## Finding the pressure that gives PdS (P4_2/m) a chosen lattice parameter c

This section looks for the pressure at which PdS (P4_2/m) has a lattice parameter c of 6.490 Å. A deviation of 0.007 Å is allowed. The calculations use r2SCAN in VASP 6.6.1. The calculations can only be done at 0, 3, 6 and 12 GPa.

A first run is made at 0 GPa. It gives 6.634 Å. So far the result is too high. Since pressure usually shortens the lattice parameters, the next setting should be 6 GPa. The run with 6 GPa gives 6.552 Å.

The last two runs define a straight line. This line reaches the target at roughly 10.5 GPa. The run at the nearest setting, 12 GPa, gives 6.486 Å. The result matches 6.490 Å within the tolerance. So the search stops after three runs.